We look for the biaxial strain in the (0001) plane at which the maximum zone-centre phonon frequency without LO shift of WC (WC type) reaches 610.45 cm⁻¹ within 2.00 cm⁻¹, and answer this with PBE calculations in CP2K 2026.2. Only the settings -3, -2, -1 and 0 % are open to calculation.

The first run, at −2 %, gives 633.52 cm⁻¹. To find the direction from a value that is too high, we add a run at −1 %, which yields 621.36 cm⁻¹.

A linear estimate from the last two runs places the target near −0.1 %. We run at 0 %, the closest setting available, and obtain 609.12 cm⁻¹. With this value inside the tolerance, no further run is needed.